### Finding the biaxial strain in the (001) plane at which TiC (rock salt) reaches a given volume per atom

The question is at which biaxial strain in the (001) plane the volume per atom of TiC (rock salt) reaches 10.583 Å³, within 0.030 Å³. I answered it with PBE calculations in CP2K 2026.2. Runs are possible only at -1.2, 0, +1.2 and +2.4 %.

At 0 %, the first run gives 10.190 Å³. The value so far is too low. Since stretching a crystal usually gives it more volume, the next run was +2.4 %, which gave 10.568 Å³. The result is within the tolerance. The search is finished after two runs.